# Matching a wanted maximum zone-centre phonon frequency without LO shift among crystals of three elements

Which of 11 crystals of three elements has a maximum zone-centre phonon frequency without LO shift of 300 cm⁻¹, within 20 cm⁻¹? We calculate the maximum zone-centre phonon frequency without LO shift of one candidate at a time with r2SCAN in the unnamed plane-wave code.

Earlier calculations already give the volume per atom of each candidate, listed below.

| candidate | structure | volume per atom (Å³) |
|---|---|---|
| Zn2HgSe3 | I2_12_12_1 | 22.36 |
| MgCd2Se3 | P3m1 | 27.98 |
| ScAlO3 | R32 | 10.06 |
| AlGa4P5 | R3m | 20.32 |
| HfTiO4 | I4_1md | 11.48 |
| SrCd2O3 | Immm | 14.93 |
| HfGeO4 | I4_1md | 10.99 |
| La3NbO7 | Pnma | 15.14 |
| GePb4C3 | P-43m | 21.75 |
| InAlSb2 | Pmn2_1 | 32.14 |
| Mg5Te2S3 | R3m | 26.76 |

For crystals of three elements, earlier results link the two properties in opposite directions: where the volume per atom is larger, the maximum zone-centre phonon frequency without LO shift is mostly lower. That pattern steers the search.

1. For Mg5Te2S3, the first candidate, the calculation returns 396 cm⁻¹.
2. That is too high, so we pick a crystal with a larger volume per atom: MgCd2Se3, with 27.98 Å³. It gives 316 cm⁻¹.

With that, the search finds its crystal and ends.